The aim was to find the pressure at which the density of NbReS4 (P-6m2) came to 6.28 g/cm³, within 0.01 g/cm³. The runs used rev-vdW-DF2 in VASP 6.6.1. Only a fixed set of settings was available for the simulations: 0, 0.5, 1, 1.5 and 2 GPa.

At 2 GPa, the starting point, the result was 6.39 g/cm³.

With the current value too high, the search drew on a basic fact: pressure raises the density. Following it, the next run was made at 1 GPa and gave 6.28 g/cm³. This result fell within the tolerance, so no further runs were needed. In all, the search took two runs.